The aim here is to find the pressure at which the lattice parameter a of ZrHf2O6 (P-3m1) reaches 3.5141 Å, within 0.0030 Å. The calculations use r2SCAN in VASP 6.6.1. The settings available for the runs were 0, 5, 10 and 15 GPa, and no others.

We start at 0 GPa, which gives 3.5731 Å. The value so far is too high. Since pressure usually shortens the lattice parameters, the next setting should lie on the side that corrects this, so we try 10 GPa, which gives 3.5325 Å. A linear estimate from the last two runs puts the target near 14.5 GPa, so we run at 15 GPa, the closest setting available, and get 3.5142 Å. That is close enough to the target of 3.5141 Å, and the search stops after three runs.